At what biaxial strain in the (100) plane does the minimum direct gap of W4SeS7 (Cm) reach 1.392 eV, within 0.008 eV? Calculations with PBE+D3(BJ) in VASP were used to find out. Calculations are available only at the following settings: -2.4, -1.6, -0.8 and 0 %.

The first run, at 0 %, gives 1.442 eV. The first run sat at one end of the available settings and its value came out too high. That leaves only the settings on one side, so the next run uses -1.6 %, which gives 1.338 eV. A straight-line estimate through the last two runs lands at about -0.77 %. Since -0.8 % is the nearest available setting, that was run next, giving 1.391 eV. This is within the tolerance of the target, so the search stops here after three runs.